Our target is a band gap of 0.41 eV for BaTiTe2H2 (Pmm2), with a tolerance of 0.01 eV. The quantity to vary is the biaxial strain in the (100) plane. Calculations are done with HSE03 in VASP. The crystal structures were relaxed beforehand with PBE. The allowed settings are 0, +0.75, +1.5 and +2.25 %, and no others.

At 0 %, the calculation gives 0.53 eV. The first setting lies at the end of the range. Its value is too high. So the search continues on the one side that is left, with +1.5 %. This gives 0.41 eV. We are done. The setting +1.5 % gives 0.41 eV, which meets the target of 0.41 eV. In total we needed two runs.